Setting the mean nearest-neighbour distance of ZrHfSe3S (P3m1) by varying the biaxial strain in the (0001) plane

For ZrHfSe3S (P3m1), the mean nearest-neighbour distance depends on the biaxial strain in the (0001) plane. The aim is a mean nearest-neighbour distance of 2.6436 Å, within 0.0010 Å. We calculate it with PBE+D3(BJ) in GPAW 26.7.0. Calculations are available only at the following settings: -1.5, -0.75, 0, +0.75 and +1.5 %.

The first run, at 0 %, gives 2.6324 Å. So far the result is too low. It is known that stretching a crystal usually moves its atoms apart. The search therefore moves to +1.5 %. The value there is 2.6438 Å.

That value falls within the tolerance, and the search stops here. An interpolation between the runs places the exact value of 2.6436 Å at about +1.474 %.